The question is at which biaxial strain in the (010) plane the band gap of YScAl2N4 (P2/m) reaches 0.256 eV, within 0.020 eV. Calculations with PBEsol in VASP answer it. Runs are available only at the following settings: -4.5, -3, -1.5 and 0 %.

Run one is at 0 %. It gives 0.557 eV. The opening run used the extreme setting at one end. Its value lay above the target. The remaining candidates all lie on one side of it. Of these, -3 % comes next. It yields 0.360 eV.

Drawing a straight line through the last two results gives about -4.6 %. The closest setting available is -4.5 %. It yields 0.251 eV. The tolerance is met. The search is complete after three runs.